### Tuning the band gap of ScNbO4 (Cmmm) by varying the strain along [100] under uniaxial stress

For ScNbO4 (Cmmm), find the strain along [100] under uniaxial stress that gives a band gap of 2.09 eV, within 0.01 eV. Method PBE, program ABINIT 10.8.3. Settings other than -0.75, 0, +0.75 and +1.5 % cannot be run.

Run 1, at 0 %, gives 2.12 eV. Above target, direction unknown. Second run at -0.75 %: 2.15 eV. A straight line through the last two results points to about +0.75 %. +0.75 % is the nearest setting and gives 2.09 eV. This is within tolerance, and the search ends after three runs.